### Screening crystals of three elements for a target quasiparticle mass enhancement

To find a quasiparticle mass enhancement of 0.992 within 0.030 among 10 crystals of three elements, we calculated the candidates one at a time with PBEsol+DMFT in w2dynamics. These calculations start from structures that were relaxed with r2SCAN beforehand. The calculations assume a paramagnet at 600 K. Earlier calculations give the maximum lasting d-shell moment of each candidate, listed below.

```
candidate  structure  max. lasting moment of a d shell (μB)
NbSiC2           R3m                                    0.1
ZrPdSi         P-62m                                    0.0
Ti5Se2S2        C2/m                                    0.2
Hf3VCo4        Im-3m                                    1.7
MgCr4Ga       P4/nmm                                    1.2
Zn2Ni6C        Fm-3m                                    0.0
ZrAlNi2     P6_3/mmc                                    0.0
ZrTi2O          Cmmm                                    0.1
VIr2W           Imma                                    0.2
TaCuRu2      Heusler                                    0.1
```

Since earlier results for crystals of three elements show a larger maximum lasting d-shell moment mostly going with a larger quasiparticle mass enhancement, the search follows that pattern when choosing candidates.

First up is VIr2W. Its quasiparticle mass enhancement comes out at 1.110.

Too high. We move to a smaller maximum lasting d-shell moment and try ZrPdSi (0.0 μB), which gives 1.009.

That fits, so the search stops with this crystal.